Which of 9 crystals of space group P6_3/mmc that contain nitrogen has a density of 10.1 g/cm³, within 0.2 g/cm³? I calculated the density with PET-OMAD-S in UPET 0.3.1, one candidate at a time.

Below, each candidate is listed with its known mean atomic mass.

```
candidate,mean atomic mass (u)
AlSn2N,69.6
RuMoN2,56.3
MgMoN2,37.1
TlCN2,61.1
VZn3N3,41.3
InCN2,38.7
Sn2SN2,59.5
GaCN2,27.4
Hf2SN2,83.4
```

For crystals of space group P6_3/mmc that contain nitrogen, earlier results indicate that a higher mean atomic mass mostly goes with a higher density, and I chose the candidates with this in mind.

1. My first calculation was for GaCN2. The result is 4.2 g/cm³.
2. That is too low, so I turned next to a crystal with a higher mean atomic mass: Hf2SN2, whose mean atomic mass is 83.4 u. It gives 10.0 g/cm³.

So this is the crystal that the search was meant to find, reached after two runs.